### Matching a required effective hole mass of CaO (rock salt) through the pressure

This search looked for the pressure that gave CaO (rock salt) an effective hole mass of 0.804 mₑ, within 0.004 mₑ. The effective hole mass was calculated with PBEsol, using FLEUR MaX-R8.1. Because runs were possible at 0, 4, 8, 12 and 16 GPa only, the search was restricted to this set of settings.

The search began at 0 GPa, with a result of 0.931 mₑ. Since the first run had been at the end of the available settings and its value was too high, the remaining candidates all lay on one side. Running 8 GPa next gave 0.803 mₑ. This met the target of 0.804 mₑ within the tolerance, so the search was complete.